Which share of P replaced by As brings the density of LiMgP (half-Heusler) to 2.670 g/cm³? We accept results within 0.050 g/cm³. Each run is done with MACE at the MACE-MPA-0 level. Runs are only possible at 0, 25, 50, 75 and 100 %.

Starting point: 100 %. This gives 2.929 g/cm³.

Run one sat at the edge of the available settings. The value it gave was too high. So the search can only move one way from here. Next up is 50 %, which gives 2.457 g/cm³.

A linear estimate from the last two points puts the target near 73 %. We run 75 %, the closest setting. It gives 2.698 g/cm³.

The result falls within the tolerance. The search is done, with three runs in total.